# A crystal with the wanted Young's modulus among crystals of space group I-4

Target: a Young's modulus of 37 GPa, within 5 GPa, for one of 9 crystals of space group I-4. Calculations are done one at a time with PET-OMAD-S in UPET 0.3.1.

The table below gives the mean nearest-neighbour distance of the candidates as found in earlier calculations.

\begin{tabular}{lr}
\hline
candidate & mean nearest-neighbour distance (Å) \\
\hline
InCuSn2P4 & 2.367 \\
CaAl2Se4 & 2.471 \\
BNO4 & 1.392 \\
Ga2CdTe4 & 2.661 \\
AlInHgSe4 & 2.472 \\
Ag2AsPN4 & 1.847 \\
Ba2WMoO8 & 1.941 \\
In2CdTe4 & 2.811 \\
Al2CdTe4 & 2.660 \\
\hline
\end{tabular}

Among crystals of space group I-4, a larger mean nearest-neighbour distance mostly goes with a lower Young's modulus, according to earlier results. The choice follows this.

The first calculation, for AlInHgSe4, gives 43 GPa. Since the value is too high, a crystal with a larger mean nearest-neighbour distance is chosen next. This is Ga2CdTe4, with 2.661 Å, and it gives 44 GPa. Contrary to the guide, Ga2CdTe4 gives a result further from the target. The search goes on with the mean nearest-neighbour distance as a rough pointer only. Since the value is too high, a crystal with a larger mean nearest-neighbour distance is chosen next. This is In2CdTe4, with 2.811 Å, and it gives 35 GPa. It meets the target of 37 GPa. This is the crystal sought.